We search 9 crystals that contain molybdenum for one with a maximum atomic spin moment of 1.60 μB within 0.05 μB, calculating the maximum atomic spin moment with LDA in Quantum ESPRESSO for one candidate at a time. We use crystal structures that were previously relaxed with PBE. The table below lists the density of states near the Fermi level of each candidate from earlier calculations.

| candidate | DOS within 0.2 eV of the Fermi level (states/eV per atom) |
|---|---|
| CrMoC2 (R-3m) | 0.72 |
| MnMoB2 (I4_1md) | 0.53 |
| CrMoB4 (Immm) | 0.60 |
| CrMoC2 (P4/mmm) | 0.75 |
| Ba2CoMoO6 (Fm-3m) | 0.46 |
| CrMoB4 (P6/mmm) | 0.67 |
| Ba2FeMoO6 (Fm-3m) | 0.21 |
| FeMoB2 (I4_1md) | 0.54 |
| MnMoP2 (P-3m1) | 0.52 |

For crystals that contain molybdenum, earlier results link a higher density of states near the Fermi level to a smaller maximum atomic spin moment in most cases, which directs the search. The first candidate, Ba2FeMoO6, gives 3.52 μB. To bring the value down, we select CrMoB4 (Immm), whose density of states near the Fermi level of 0.60 states/eV per atom is higher, and obtain 1.27 μB. The straight line through the last two results meets the target at a density of states near the Fermi level of about 0.54 states/eV per atom, so FeMoB2, with 0.54 states/eV per atom, comes next. It gives 1.57 μB. This crystal therefore matches the target of 1.60 μB, and the search stops after three runs.